A formation energy of -2.51 eV/atom is wanted, within 0.10 eV/atom. The candidates are 11 crystals of space group P2_1/c. Each is calculated in turn, with PBEsol in VASP.

For each candidate, volume per atom has already been calculated. The results are given in the table.

| candidate | volume per atom (Å³) |
|---|---|
| Sn2P2O7 | 15.1 |
| WS2 | 16.8 |
| CuF2 | 11.2 |
| Sn2As2O7 | 16.7 |
| LuPO4 | 10.9 |
| MgNiTe4 | 24.7 |
| LaLuAl2O6 | 12.7 |
| CuP2 | 15.6 |
| SrCrO4 | 14.1 |
| TiSiO4 | 9.1 |
| BaBiO3 | 16.4 |

It has been found for crystals of space group P2_1/c that, where the volume per atom is larger, the formation energy is mostly higher as well. This guides the search. For BaBiO3, taken first, a formation energy of -1.94 eV/atom is found. The value is too high. The next candidate, SrCrO4, has a smaller volume per atom (14.1 Å³). For it, -2.47 eV/atom is obtained. With this crystal, the search is complete after two runs.